Among 9 crystals that contain palladium, we looked for an elastic constant C11 of 292.35 GPa to within 7.00 GPa, calculating one candidate at a time with MACE-MPA-0 in MACE.

The table below lists the mean nearest-neighbour distance of each candidate, taken from earlier calculations.

| candidate | structure | mean nearest-neighbour distance (Å) |
|---|---|---|
| Au2PdSn | F-43m | 2.887 |
| Co4PdSi10 | I4/mmm | 2.328 |
| Co4AgPd3 | R-3m | 2.671 |
| Mg3Pd3P4 | P-43m | 2.482 |
| CoNi2Pd | P3m1 | 2.503 |
| PdSi | P2_13 | 2.511 |
| Ti3Pd | Cu3Au type | 2.848 |
| Cu3Pd3Sb2 | I-4m2 | 2.720 |
| FePd2Ir | Heusler | 2.691 |

The choice followed earlier results for crystals that contain palladium, in which a larger mean nearest-neighbour distance was mostly accompanied by a lower elastic constant C11.

First calculated was Au2PdSn, with an elastic constant C11 of 98.69 GPa. The value was below the target. We moved to a smaller mean nearest-neighbour distance and took CoNi2Pd (2.503 Å), which gave 325.45 GPa. Following a straight line through the last two points, we aimed for a mean nearest-neighbour distance of about 2.559 Å. The nearest remaining crystal, PdSi at 2.511 Å, gave 139.47 GPa. Between 2.503 Å and 2.511 Å was where the mean nearest-neighbour distance of the wanted crystal should have been, according to the search rule and the results collected. When the search ended, no candidate left untried had a mean nearest-neighbour distance in that range. The result nearest to it came from CoNi2Pd, at 325.45 GPa.